### Search among crystals with the rock-salt structure for a given transverse speed of sound

Target: a transverse speed of sound of 3.7 km/s, within 0.1 km/s, among 12 crystals with the rock-salt structure. Each candidate is calculated in turn with SevenNet-l3i5 in SevenNet 0.13.0. The table lists the volume per atom of the candidates, taken from earlier calculations.

| candidate | volume per atom (Å³) |
|---|---|
| ZrSi | 19.890 |
| HfC | 12.572 |
| ZrC | 13.176 |
| InN | 13.066 |
| GaN | 9.763 |
| YSe | 24.194 |
| AlN | 8.387 |
| MgS | 17.862 |
| NbP | 16.390 |
| ThN | 17.326 |
| GdSb | 30.816 |
| LaSe | 28.436 |

The choice is guided by earlier results for crystals with the rock-salt structure: where the volume per atom is larger, the transverse speed of sound is mostly lower.

First, YSe is calculated: 2.0 km/s. The result is too low. Next is NbP, whose volume per atom is smaller (16.390 Å³), giving 2.5 km/s. Too low, so we move to a smaller volume per atom: GaN, with 9.763 Å³, gives 3.8 km/s. This crystal satisfies the target within tolerance and is the one sought.